The biaxial strain in the (001) plane required for a given mean nearest-neighbour distance of La2Bi (I4/mmm)

For La2Bi (I4/mmm), the biaxial strain in the (001) plane is sought at which the mean nearest-neighbour distance equals 3.3312 Å, within 0.0007 Å. Calculations with PBEsol, carried out in Quantum ESPRESSO, provide the answer. The available settings are restricted to 0, +0.75, +1.5 and +2.25 %, and no intermediate values can be computed.

Starting at 0 %, one obtains 3.3220 Å.
At this stage the result is too low. It is known that stretching a crystal usually moves its atoms apart, and the search therefore moves to +1.5 %, where the value is 3.3309 Å.
This value lies within the tolerance, so no further runs are needed.